GPAW 26.7.0 calculations with PBEsol guide the search. The target is a mean nearest-neighbour distance of 2.470 Å for Al5Ga2As7 (C2), within 0.003 Å. We vary the biaxial strain in the (100) plane. We restrict the search to the settings we can compute, which are -3, -1.5, 0, +1.5 and +3 %.

The first run, at 0 %, gives 2.461 Å.

Physics points the way here: stretching a crystal usually moves its atoms apart. With the value too low, we pick +1.5 %. The result is 2.471 Å. That is close enough to 2.470 Å, and we stop here after two runs.